Calculations at the PBE level in the unnamed plane-wave code were used to locate the strain along [001] under uniaxial stress at which AlNiCu (Cm) attains a volume per atom of 12.335 Å³, to within 0.008 Å³. Runs can be carried out only at -2.4, -1.2, 0, +1.2 and +2.4 %, with no intermediate settings.

We began at 0 %, which yields 12.357 Å³. With the current value too high, the choice of the next setting follows from the fact that stretching a crystal usually gives it more volume. Accordingly, -2.4 % is calculated next and yields 12.271 Å³.

Because the target lies between the values found at -2.4 % and 0 %, a run at -1.2 %, between these settings, followed and gave 12.317 Å³. Although the target of 12.335 Å³ falls between the results for -1.2 % and 0 %, which are neighbours among the available settings, neither lies within the tolerance. We therefore report -1.2 % as the closest setting, with 12.317 Å³. A straight line through the two results crosses the target at about -0.7 %.